**Locating a required minimum direct gap among crystals that contain thorium**

Calculations with PBEsol in the unnamed plane-wave code are used to find which of 13 crystals that contain thorium has a minimum direct gap of 1.952 eV to within 0.200 eV, treating one candidate at a time.

For each candidate, the formation energy has already been calculated. The values are as follows.

```json
[
  {"candidate": "ThO2", "structure": "fluorite", "formation energy (eV/atom)": -3.9690},
  {"candidate": "ThCN", "structure": "C2/m", "formation energy (eV/atom)": -0.9559},
  {"candidate": "Th2SN2", "structure": "I4/mmm", "formation energy (eV/atom)": -1.9488},
  {"candidate": "ThSiO4", "structure": "I4_1/amd", "formation energy (eV/atom)": -3.4192},
  {"candidate": "Th2SeN2", "structure": "I4/mmm", "formation energy (eV/atom)": -1.9533},
  {"candidate": "ThTi2O6", "structure": "C2/m", "formation energy (eV/atom)": -3.4060},
  {"candidate": "Th2PIO2", "structure": "P4mm", "formation energy (eV/atom)": -2.5902},
  {"candidate": "ThNiSn", "structure": "half-Heusler", "formation energy (eV/atom)": -0.7042},
  {"candidate": "Th2TeN2", "structure": "I4/mmm", "formation energy (eV/atom)": -1.8795},
  {"candidate": "ThCdSe3", "structure": "Cmcm", "formation energy (eV/atom)": -1.2430},
  {"candidate": "ThK2F6", "structure": "P-62m", "formation energy (eV/atom)": -3.6158},
  {"candidate": "ThTi2O6", "structure": "C2/c", "formation energy (eV/atom)": -3.4009},
  {"candidate": "ThO2", "structure": "rutile", "formation energy (eV/atom)": -3.7284}
]
```

The choice of the next candidate is guided by earlier results for crystals that contain thorium, in which a higher formation energy is mostly accompanied by a smaller minimum direct gap. For ThK2F6, the first candidate, the result is 6.645 eV. As the value is too high, a candidate with a higher formation energy is selected, namely ThCN, with -0.9559 eV/atom. Its result is 1.950 eV. The result matches the target of 1.952 eV within the tolerance, so this crystal is the one sought, found after two runs.